The goal is to find, among 11 films with (001) faces, a crystal with an ionisation energy of 3.89 eV. A deviation of 0.10 eV is accepted. The ionisation energy of each candidate is computed separately with HSE06@PBE in GPAW. Before these calculations, all structures had been relaxed with PBE.

The band gap of each candidate is known from earlier calculations. The values are listed below.

| candidate | crystal structure | film | band gap (eV) |
|---|---|---|---|
| MgC2(001) | I4/mmm | 5.6 Å | 4.6 |
| Na3HF2(001) | C2/m | 12.7 Å | 4.7 |
| KSbSe2(001) | P2/c | 6.3 Å | 1.7 |
| MgZnO2(001) | I4_1/amd | 4.3 Å | 2.8 |
| HfO2(001) | Pbca | 5.1 Å | 4.8 |
| YN(001) | rock salt | 12.3 Å | 1.3 |
| AlGaO3(001) | C2/m | 16.8 Å | 3.2 |
| AlPO4(001) | P2_1 | 4.5 Å | 7.4 |
| SnF2(001) | P4_12_12 | 10.6 Å | 4.4 |
| Li2SO4(001) | P2_1/c | 8.0 Å | 7.4 |
| GeO2(001) | rutile | 10.2 Å | 2.1 |

Within films with (001) faces, the band gaps and ionisation energies from earlier results mostly rise together. A larger band gap thus points to a higher ionisation energy. This guides which candidate is tried next.

The first candidate is KSbSe2(001). Its ionisation energy comes out as 5.31 eV.

The target is lower than this result. A candidate with a smaller band gap is therefore chosen. YN(001), at 1.3 eV, gives 3.95 eV.

This matches the target of 3.89 eV within the tolerance. It is the crystal that was sought.